Finding the biaxial strain in the (0001) plane that gives CdHgSeS (R3m) a chosen volume per atom

This section looks for the biaxial strain in the (0001) plane at which the volume per atom of CdHgSeS (R3m) comes to 26.8 Å³ (to within 0.1 Å³). The calculations use SCAN in VASP. A run may be requested at -3, -2, -1 and 0 %, but not at any other setting.

At -2 %, the starting point, the result is 26.5 Å³. The current value is too low. It is known that stretching a crystal usually gives it more volume, so the appropriate next step is -1 %, for which the value is 26.8 Å³. The value lies inside the tolerance, so the search finishes with two runs.